My aim in this section is to find the biaxial strain in the (0001) plane at which AuPd (R-3m) attains a minimum optical phonon frequency of 102.1 cm⁻¹, to within 0.8 cm⁻¹. The calculations were done with PET-MAD-S 1.6, using UPET 0.3.1. Calculations are available only at the following settings: 0, +0.8, +1.6 and +2.4 %.

I started the search at 0 %, where the value comes out as 92.1 cm⁻¹.

I began at one end of the range of settings, and the result there was too low. All remaining candidates lie on the opposite side, so the second run uses +0.8 %. It gives 96.1 cm⁻¹.

Since the last change brought the value closer but not close enough, I went further, to +1.6 %, where the result is 99.8 cm⁻¹.

From the last two runs, a linear estimate puts the target at roughly +2.10 %. At +2.4 %, the nearest available setting, the result is 103.6 cm⁻¹.

The closest I can get is +2.4 %, which gives 103.6 cm⁻¹. The target of 102.1 cm⁻¹ lies between the results for +1.6 % and +2.4 %, neighbouring settings with no other available setting between them, and neither is within the tolerance. Joining the two results by a straight line, I find the target at about +2.08 %.